This search sought the strain along [001] under uniaxial stress giving VInCd2O6 (C2/m) a transverse strain of -0.76 %, within 0.08 %. All runs used PBEsol with VASP 6.6.1. Runs were possible only at -2, -1, +1 and +2 %.

A first calculation at -1 % returned 0.39 %. It is known that a crystal that is stretched in one direction usually shrinks across it. Because the current value was too high, +2 % was chosen next. It gave -0.72 %. The result fell inside the tolerance, so no further runs were made. The search took two runs.